Which of 14 films that contain tantalum has an ionisation energy of 5.6 eV, to within 0.1 eV? We calculate the ionisation energy with PBEsol in the unnamed code, one candidate at a time. For each candidate, the table lists the band gap from earlier calculations.

| candidate | crystal structure | film | band gap (eV) |
|---|---|---|---|
| TaAgS3(110) | Cmcm | 6.5 Å | 0.363 |
| Ba2LaTaO6(010) | C2/m | 12.1 Å | 2.568 |
| MgTa2O6(010) | Pmn2_1 | 11.0 Å | 3.620 |
| NaTaO3(11-20) | R3c | 8.2 Å | 2.883 |
| TaSiC2(11-20) | P3m1 | 6.4 Å | 0.147 |
| TaCrO4(110) | I4_1md | 7.0 Å | 0.752 |
| ScHfTaO6(100) | P4_2nm | 9.6 Å | 3.653 |
| TaAlO4(001) | C2/m | 12.3 Å | 3.902 |
| LaTaSi2O8(100) | I-4m2 | 6.9 Å | 3.235 |
| Ta2O5(010) | Cmmm | 13.0 Å | 0.935 |
| ScZrTaO6(100) | P4_2nm | 9.6 Å | 3.561 |
| SrTaNO2(010) | Pmc2_1 | 23.0 Å | 1.404 |
| Mg2TaN3(010) | C2/m | 9.2 Å | 0.536 |
| Sr2TaGaO6(100) | I4/m | 5.5 Å | 3.444 |

Earlier results for films that contain tantalum show that those with a larger band gap mostly have a higher ionisation energy. We use this to guide the choice.

Our first candidate, Mg2TaN3(010), has an ionisation energy of 4.6 eV. This is too low, so we turn to a crystal with a larger band gap: SrTaNO2(010), whose band gap is 1.404 eV. It gives 5.6 eV. At 5.6 eV, SrTaNO2(010) meets the target of 5.6 eV. This ends the search after two runs.